Biaxial strain in the (0001) plane required for a chosen mean nearest-neighbour distance in Ge3N4 (P6_3/m)

The aim is to find the biaxial strain in the (0001) plane at which Ge3N4 (P6_3/m) has a mean nearest-neighbour distance of 1.8533 Å to within 0.0005 Å, using PBEsol in GPAW. The settings open to us are limited to 0, +0.5, +1 and +1.5 %.

The first run, at 0 %, gives 1.8456 Å.

Because stretching a crystal usually moves its atoms apart, a result that is too low calls for a move towards +0.5 %. That run gives 1.8501 Å.

The last two points, joined by a straight line, meet the target at about +0.86 %. We used +1 %, the nearest setting, which gives 1.8534 Å.

That falls within the tolerance, which ends the search after three runs.